Goal: among 10 crystals with the cubic perovskite structure, one with an effective hole mass of 0.617 mₑ, within 0.050 mₑ. I run PBEsol in SIESTA 5.4.2 on the candidates one after the other.

Here is the band gap of each candidate, as known from earlier work:

```
candidate,band gap (eV)
RbPbBr3,1.47
TlPbBr3,1.40
SrTiO3,1.80
KPbBr3,1.46
CsCaH3,2.90
CsCaBr3,4.51
CaLiBr3,3.02
BaTiO3,1.73
CsPbI3,1.19
NaCaBr3,3.12
```

I go by a trend among crystals with the cubic perovskite structure: a larger band gap usually comes with a larger effective hole mass.

1. I started with NaCaBr3 and got 1.367 mₑ.
2. Too high. I moved to BaTiO3, whose band gap is smaller (1.73 eV), and got 1.091 mₑ.
3. To bring the value down I chose CsPbI3, whose band gap of 1.19 eV is smaller. Its result is 0.110 mₑ.
4. By a straight line through the last two points, the target lies at a band gap of about 1.47 eV. Of the candidates left, RbPbBr3 is closest with 1.47 eV. It gives 0.133 mₑ.

I am closing this search without a match. Going by the results so far and the rule I used to pick candidates, the crystal I want should have a band gap between 1.47 eV and 1.73 eV, but none of the untried candidates falls in that range. The closest I got, after four runs, was 1.091 mₑ, for BaTiO3.